This entry searches 15 crystals of three elements for a formation energy of -0.54 eV/atom, allowing a deviation of 0.08 eV/atom. Each candidate is calculated separately with r2SCAN in VASP.

Earlier calculations provide the mean nearest-neighbour distance for every candidate. These values are given in the following table.

```json
[
  {"candidate": "Zn3Se2S (Cmc2_1)", "mean nearest-neighbour distance (Å)": 2.3748},
  {"candidate": "V4Ge5Sn (I-4)", "mean nearest-neighbour distance (Å)": 2.4285},
  {"candidate": "HfNb5N6 (R32)", "mean nearest-neighbour distance (Å)": 2.2077},
  {"candidate": "HfWN (P31m)", "mean nearest-neighbour distance (Å)": 2.1340},
  {"candidate": "CsInCl3 (cubic perovskite)", "mean nearest-neighbour distance (Å)": 2.9282},
  {"candidate": "TiTaN2 (Imm2)", "mean nearest-neighbour distance (Å)": 2.1650},
  {"candidate": "Zn2SiO4 (I-42d)", "mean nearest-neighbour distance (Å)": 1.7319},
  {"candidate": "SrRuO3 (cubic perovskite)", "mean nearest-neighbour distance (Å)": 2.1395},
  {"candidate": "Al8Co3Ni (Pm-3m)", "mean nearest-neighbour distance (Å)": 2.4281},
  {"candidate": "Nb5VN6 (P-6)", "mean nearest-neighbour distance (Å)": 2.0703},
  {"candidate": "TaAsO4 (P-4m2)", "mean nearest-neighbour distance (Å)": 2.0175},
  {"candidate": "Hg2ICl (I4mm)", "mean nearest-neighbour distance (Å)": 2.5613},
  {"candidate": "Hf3GeO8 (Cmmm)", "mean nearest-neighbour distance (Å)": 2.1226},
  {"candidate": "CdPbTe2 (I4/mcm)", "mean nearest-neighbour distance (Å)": 3.0297},
  {"candidate": "Ga5AsP4 (Cm)", "mean nearest-neighbour distance (Å)": 2.3671}
]
```

Earlier results for crystals of three elements show that those with a larger mean nearest-neighbour distance mostly have a higher formation energy. This guides the choice of candidates.

HfWN is calculated first and gives -0.87 eV/atom. This is too low, so a crystal with a larger mean nearest-neighbour distance is taken next: HfNb5N6, whose mean nearest-neighbour distance is 2.2077 Å. It gives -1.45 eV/atom. This runs counter to the guiding tendency: HfNb5N6 is further from the target than before. The mean nearest-neighbour distance accounts for the result only in part, and the search continues. A larger mean nearest-neighbour distance is called for, as the last value was too low. For Hg2ICl, with a mean nearest-neighbour distance of 2.5613 Å, the calculation gives -0.54 eV/atom. This value agrees with the target of -0.54 eV/atom within the tolerance, so this crystal is the one sought.